For GeSn3O8 (I-42m), the pressure is varied until the lattice parameter a reaches 4.895 Å within 0.004 Å, with each run calculated by PBEsol in the unnamed plane-wave code. The choice is limited to 0, 5, 10 and 15 GPa, because runs were possible only at these settings.

A first run at 0 GPa results in 4.953 Å. Up to this point the value was too high. It is known that pressure usually shortens the lattice parameters, so the search moved to 5 GPa and obtained 4.923 Å. From a straight line through the last two runs, the target should be reached near 9.7 GPa. The run at 10 GPa, the nearest available setting, gives 4.895 Å. The difference from the target is within the tolerance, and the search was complete after three runs.